Change in volume per atom as a selection criterion for bismuth-doped crystals that contain sulfur

Problem: from 8 bismuth-doped crystals that contain sulfur, find a crystal with a change in volume per atom of 3.80 % (tolerance 0.10 %). The change in volume per atom is computed with GFN1-xTB in tblite 0.8.0 for one candidate at a time.

Earlier calculations give the following values of distance to the site's neighbours for the candidates.

```
candidate	crystal structure	defect	mean distance to neighbours (Å)
W3MoSe5S3	P3m1	Bi-doped, cell of 36 atoms	3.000
Be4Se3S	P-43m	Bi-doped, cell of 32 atoms	2.427
W2Mo2Se7S	P3m1	Bi-doped, cell of 36 atoms	2.733
TiS2	I4_1/amd	Bi-doped, cell of 24 atoms	2.562
WSeS	P3m1	Bi-doped, cell of 36 atoms	2.882
WMo3Se7S	P3m1	Bi-doped, cell of 36 atoms	3.045
NbW2MoS8	P3m1	Bi-doped, cell of 36 atoms	2.645
WMoSe3S	P3m1	Bi-doped, cell of 24 atoms	2.994
```

For bismuth-doped crystals that contain sulfur, earlier results suggest that a larger distance to the site's neighbours usually comes with a smaller change in volume per atom, so the choice follows that trend.

The calculation for Bi-doped W3MoSe5S3, the first candidate, gives a change in volume per atom of 0.53 %. Since the value falls short of the target, we turn to a crystal with a smaller distance to the site's neighbours, Bi-doped TiS2 (2.562 Å). Its result is 2.59 %. The value is too low. Moving to a smaller distance to the site's neighbours, we calculate Bi-doped Be4Se3S, whose distance to the site's neighbours is 2.427 Å, and obtain 3.78 %. With a result this close to 3.80 %, this crystal is the one looked for, and the search is complete.